In this example we had 13 films with (100) faces that contain tin and wanted to find one with a surface energy of 1.02 J/m², within 0.05 J/m². We calculated the surface energy with PET-OMat-S in UPET, one candidate at a time.

Before starting, we collected the mean nearest-neighbour distance of every candidate from earlier calculations, as shown in the following table.

| candidate | crystal structure | film | mean nearest-neighbour distance (Å) |
|---|---|---|---|
| Ni3Sn(100) | Pmmn | 4.2 Å | 2.53 |
| ScSnSe2I(100) | I-4m2 | 9.0 Å | 2.67 |
| GeSn4Te5(100) | I4 | 9.8 Å | 2.93 |
| SnPbSe2(100) | P4/nmm | 6.5 Å | 2.75 |
| NiPdSn2(100) | Pmn2_1 | 7.7 Å | 2.58 |
| Sn(100) | I4_1/amd | 11.9 Å | 3.02 |
| AuPdSn8(100) | C222 | 9.9 Å | 2.77 |
| BeAg2SnSe4(100) | I-4 | 11.8 Å | 2.40 |
| PbSnS2(100) | C2/m | 14.4 Å | 2.80 |
| Si2GeSnC2(100) | Imm2 | 7.8 Å | 2.04 |
| Si3Sn2C(100) | Imm2 | 11.2 Å | 2.16 |
| SnSiO4(100) | P-42_1m | 6.7 Å | 1.75 |
| AuSn2Sb2(100) | Aea2 | 13.1 Å | 2.79 |

Our choice was guided by earlier results for films with (100) faces that contain tin. In those, a larger mean nearest-neighbour distance had mostly come with a lower surface energy.

1. As the first candidate we took Sn(100). The result was 0.37 J/m².
2. This was too low, so next we chose a crystal with a smaller mean nearest-neighbour distance: Ni3Sn(100), whose mean nearest-neighbour distance is 2.53 Å. It gave 1.33 J/m².
3. Using a linear estimate from the last two results, we expected the target at a mean nearest-neighbour distance of about 2.69 Å. Among the remaining candidates, ScSnSe2I(100) was nearest, at 2.67 Å. It gave 0.14 J/m².
4. We drew a straight line through the last two results. It reached the target at a mean nearest-neighbour distance of about 2.57 Å, so we took NiPdSn2(100), the closest remaining candidate at 2.58 Å. It gave 0.99 J/m².

The value lay within the tolerance, so this crystal was the one, and the search was complete after four runs.